### The pressure at which HfSe2 (CdI2 type) attains a chosen change in volume per atom

For HfSe2 (CdI2 type), we searched for the pressure that brings the change in volume per atom to -6.9 %, allowing a deviation of 0.3 %, using vdW-DF-cx as implemented in VASP. Runs are available at 1, 2, 3 and 4 GPa and at no other settings.

At 1 GPa, the starting point, the result is -2.8 %. Because the first run was already at a limit of the range and came out too high, the remaining choices all fall on one side. 2 GPa was next in line and produced -5.1 %. A straight line through the last two runs reaches the target at about 2.8 GPa. The nearest available setting is 3 GPa, which gives -6.9 %. This is within the tolerance of the target value, so the search ends here after three runs.